The task: find the thickness of a film with (10-10) faces at which the surface energy of NiTe (NiAs type) comes to 0.322 J/m², within 0.001 J/m². The runs use CHGNet 0.3.0 in the chgnet package. We may pick from 3.4, 6.9, 10.3 and 13.8 Å. No other setting can be run.

First try: 13.8 Å. This gives 0.320 J/m². Because the first run sat at the end of the range and came out too low, only one side can be searched. 6.9 Å is tried next. It yields 0.334 J/m². One side of the target is at 6.9 Å, the other at 13.8 Å. The run at 10.3 Å, between them, gives 0.322 J/m². This is within the tolerance. The search ends.